Finding the strain along [1-100] under uniaxial stress that gives WSe2 (P6_3/mmc) a target transverse strain

At what strain along [1-100] under uniaxial stress does the transverse strain of WSe2 (P6_3/mmc) reach 0.124 %, to within 0.030 %? This is answered with a series of vdW-DF-cx calculations in SIESTA 5.4.2. Only the settings -1.6, -0.8, +0.8 and +1.6 % are available for runs in this workflow.

We start at +1.6 %, which gives −0.287 %.

At this point the result is too low. It is known that a crystal that is stretched in one direction usually shrinks across it, so the search moves to +0.8 %, obtaining −0.143 %.

Drawing a straight line through the two most recent points suggests about −0.68 %. The closest setting that can be used is −0.8 %, yielding 0.129 %.

The result is close enough to 0.124 %, and the search stops here after three runs.

Each run discussed in this section appears in the table below, listed in the order in which it was made.

| strain (%) | transverse strain (%) |
|---|---|
| 1.6 | −0.287 |
| 0.8 | −0.143 |
| −0.8 | 0.129 |